**HfSe2 (CdI2 type): setting the density by changing the biaxial strain in the (0001) plane**

For HfSe2 (CdI2 type), the biaxial strain in the (0001) plane is changed until the density is 8.29 g/cm³, within 0.03 g/cm³. All runs are done with PBE+D3(BJ) in VASP 6.6.1. Only the values -4.5, -3, -1.5 and 0 % can be sampled in the calculations.

The search begins at 0 %, which gives 7.69 g/cm³. The last value was too low. It is known that stretching a crystal usually lowers its density. This points to -3 % as the next setting. The run gave 8.08 g/cm³.

A straight line through the last two runs reaches the target at about -4.6 %. The nearest available setting is -4.5 %, which gives 8.28 g/cm³. This result lies close enough to the target of 8.29 g/cm³. The search stops after three runs.